The task: find the biaxial strain in the (0001) plane at which SiC (P3m1) has a density of 3.045 g/cm³, give or take 0.008 g/cm³. Calculations with PBE, run in GPAW 26.7.0, will answer it. Keep in mind that runs can only be done at the following settings: 0, +1, +2 and +3 %.

Our first try is at 0 %, and it gives 3.156 g/cm³. So far the value is too high. Since stretching a crystal usually lowers its density, the next setting should lie on the side this points to, so we try +1 %. It gives 3.100 g/cm³. Using a straight line through the two latest results, the estimate is about +2.0 %. The closest setting we can use is +2 %, and it yields 3.046 g/cm³. Here the result matches the target of 3.045 g/cm³ within the tolerance, and the search ends.

For reference, here are all the runs from this walkthrough, listed in the order they were carried out.

| strain (%) | density (g/cm³) |
|---|---|
| 0 | 3.156 |
| 1 | 3.100 |
| 2 | 3.046 |